## Crystals that contain zirconium: finding a crystal by its formation energy

We have 14 crystals that contain zirconium. We want one whose formation energy is -1.73 eV/atom, give or take 0.06 eV/atom. Candidates are calculated one by one with PBE in VASP. We start from known values. Earlier calculations give the volume per atom listed here for each candidate.

```
candidate            volume per atom (Å³)
Zr3VN4 (Cmmm)                       11.47
Zr3Ti4NbSi8 (Pmm2)                  16.09
ZrIn8 (I4/mmm)                      25.47
Zr9NiRe4 (P6_3/mmc)                 19.85
ZrHf4NbN6 (P3m1)                    11.60
ZrHf2TiSi4 (Pm)                     16.79
YZrCo6 (R3m)                        13.90
ZrWSi2 (P-6m2)                      17.49
ZrHfNb2N4 (Pmmm)                    11.34
Zr3Hf2N5 (R-3m)                     11.95
Zr2TiAl (R-3m)                      19.92
ZrTi5N6 (C2/m)                      10.07
Zr3GeO8 (Pmmm)                      12.36
ZrNiSi (Pnma)                       15.01
```

Among crystals that contain zirconium, a larger volume per atom mostly goes with a higher formation energy. We use this to choose the next candidate.

Our first choice is ZrNiSi. The calculation gives -0.92 eV/atom. That is too high. So we pick a crystal with a smaller volume per atom: ZrHfNb2N4, whose volume per atom is 11.34 Å³. It gives -1.38 eV/atom. A smaller volume per atom should bring the value down. So we try ZrTi5N6, at 10.07 Å³. The result is -1.71 eV/atom. That matches -1.73 eV/atom. The search ends after three runs.